Out of 11 crystals of space group Cc, one with a volume per atom of 23.2 Å³ is wanted, within 0.7 Å³. The volume per atom of each candidate is calculated separately, with PBEsol in VASP. Each candidate's mean atomic mass is already available and is shown in the table below.

```
candidate,mean atomic mass (u)
HfSiGeN4,47.89
AsNO,34.98
InAuS3,81.59
Li2SnTe3,85.90
Li2CS2O,17.67
ZnBeCdTe3,94.93
MgSiS3,29.71
Mg2HfSiO6,35.12
Zn4SnS6,52.05
Sr2SeSO2,53.04
Cu2SnS3,57.00
```

In earlier results for crystals of space group Cc, the mean atomic mass and the volume per atom mostly rise together, so that a higher mean atomic mass tends to mean a larger volume per atom. The candidates are picked with this in mind.

Starting with AsNO, the calculated volume per atom is 15.1 Å³. That is too low. A candidate with a higher mean atomic mass is needed, so Cu2SnS3 (57.00 u) comes next and gives 19.6 Å³. A linear estimate puts the target at a mean atomic mass of about 74.62 u. Of the remaining crystals, InAuS3 comes closest with 81.59 u, and its calculation gives 23.2 Å³. This is the crystal the search was looking for.